### Band gap of MgTe (P6_3mc) as a function of pressure

At what pressure does the band gap of MgTe (P6_3mc) come to 2.693 eV, to within 0.020 eV? I looked for it with PBE, run in GPAW. The runs are limited to 0, 1.5, 3 and 4.5 GPa.

The first run, at 0 GPa, gives 2.362 eV. My first run sat at the very end of the available settings. Its value came out too low. So the search can only move in one direction. I ran 3 GPa next. The result is 2.702 eV. That is close enough to the target of 2.693 eV, and I stopped there.